## Setting the strain normal to the plane of GaIn5P6 (P3m1) by varying the biaxial strain in the (0001) plane

The aim here is to find the biaxial strain in the (0001) plane at which the strain normal to the plane of GaIn5P6 (P3m1) comes to -0.477 %, within 0.100 %. Each step is a PBEsol calculation run in Quantum ESPRESSO 7.5. Calculations are available only at -2, -1, +1 and +2 %, so the answer has to be one of these settings.

We begin at +2 % and obtain -1.047 %. With the value too low, the relevant fact is that a crystal that is stretched in a plane usually gets thinner across it. Accordingly the next run uses +1 %, giving -0.536 %. The result is therefore acceptable and no further runs are needed.